To find a crystal with an ionisation energy of 7.060 eV (within 0.060 eV) among 11 films that contain gallium, I ran PBE calculations in VASP 6.6.1, one candidate after another. The crystal structures themselves come from an earlier relaxation with PBEsol.

The table below gives the band gap for each candidate, taken from earlier calculations.

```
candidate        crystal structure                     film  band gap (eV)
MgGaInO4(11-20)                R3m                    8.4 Å            1.8
GaInSb2(11-20)                P3m1                   11.1 Å            0.8
Al2GaP3(11-20)                P3m1                    5.8 Å            0.5
LiGaO2(11-20)                 R-3m                    8.7 Å            2.6
Al4GaAs5(010)                 Imm2                   10.1 Å            0.8
AlGa4Sb5(11-20)                R3m                    8.7 Å            0.6
InGaZnO4(11-20)                R3m                    8.3 Å            1.4
GaIn2N3(110)                     –  11 Å, Ga at the surface            0.4
GaIn2As3(100)                I-4m2                    4.2 Å            1.1
Ga2O3(100)                    C2/m                    6.0 Å            2.3
GaIn3N4(10-10)                   –  12 Å, Ga at the surface            0.4
```

Among films that contain gallium, a larger band gap usually goes with a higher ionisation energy, at least in earlier results. That steered which candidates I picked. The search began with Al2GaP3(11-20), giving 5.581 eV. Being below the target, this pointed towards a larger band gap, so I took Ga2O3(100) next, with a band gap of 2.3 eV, and got 7.040 eV. With 7.040 eV, Ga2O3(100) is within range of 7.060 eV, which ended the search after two runs.